# Crystals that contain nickel: looking for a suitable longitudinal speed of sound

The question was which of 9 crystals that contain nickel has a longitudinal speed of sound of 7.072 km/s, to within 0.040 km/s. I calculated the longitudinal speed of sound for one candidate at a time with PET-OMat-S in UPET. The table below lists each candidate together with its mean atomic mass, known beforehand.

```
candidate     structure  mean atomic mass (u)
Al3CoNiCu          P3m1                    44
CoNi2Cu             R3m                    60
CdNi3C            Pm-3m                    60
CoNiRu             I4mm                    73
FeCo2Ni3           C2/m                    58
Ti2Ni      antifluorite                    51
Al4Co3Ni             R3                    43
TiAl4Ni            Amm2                    36
HfNiSi     half-Heusler                    88
```

Earlier results for crystals that contain nickel show that those with a higher mean atomic mass mostly have a lower longitudinal speed of sound, and I used that to guide the choice.

The first candidate was CoNi2Cu, with a longitudinal speed of sound of 5.733 km/s.

Being below the target, this pointed towards a lower mean atomic mass, so I took TiAl4Ni next, with a mean atomic mass of 36 u, and got 7.088 km/s.

This crystal fits the target, so no further candidates needed checking.